Target: a density of 5.5 g/cm³, within 0.5 g/cm³, among 15 crystals of two elements. Method: RPBE in VASP 6.6.1, one candidate per run.

As a guide, the mean atomic mass of each candidate, already known, is listed in the following table.

```
candidate    structure  mean atomic mass (u)
AlCo            P4/nmm                    43
Al2Sn           P6_222                    58
HfC          rock salt                    95
PtSi              Pnma                   112
ScBi         rock salt                   127
LaZn         CsCl type                   102
Ta2N         CdI2 type                   125
CoSi              Pnma                    44
TiC        zinc blende                    30
NbP               Cmcm                    62
ZrGe         NiAs type                    82
LiMg         CsCl type                    16
RuSi             P2_13                    65
ZnAu         CsCl type                   131
W3Mo             Fm-3m                   162
```

Among crystals of two elements, a higher mean atomic mass has mostly gone together with a higher density in earlier results. The search uses this as a guide.

We start with Ta2N. Its density comes out as 15.1 g/cm³.

The result lies above the target, which points to a lower mean atomic mass. The next candidate is TiC, with 30 u, and it gives 3.7 g/cm³.

Assuming a linear relation through the last two results, the target corresponds to a mean atomic mass of about 45 u. The remaining candidate closest to this is CoSi, with a mean atomic mass of 44 u, and it yields 6.1 g/cm³.

A straight line through the last two results puts the target at a mean atomic mass of about 40 u. Of the remaining candidates, AlCo comes nearest (43 u), and it gives 5.6 g/cm³.

The result matches the target of 5.5 g/cm³ within the tolerance, and this crystal is the one sought. The search ends after four runs.